We determine at what strain along [0001] under uniaxial stress the uniaxial stress of VInC2 (P3m1) comes to 1.46 GPa within a tolerance of 0.30 GPa. The calculations are carried out with PBE in VASP 6.6.1. Within the present set of calculations, the setting can take only the values -2, -1, +1 and +2 %, and values in between are not accessible.

The search opens with a run at −2 %, which gives −3.35 GPa. As the current result is too low and more stretching needs more tensile stress, the search continues on the side this indicates, with −1 %. That run gives −1.64 GPa. The linear estimate from the last two runs places the target at roughly +0.8 %, so the next run is made at +1 %, the nearest setting available. It gives 1.55 GPa. The result therefore agrees with the target of 1.46 GPa within the tolerance, and no further runs are needed.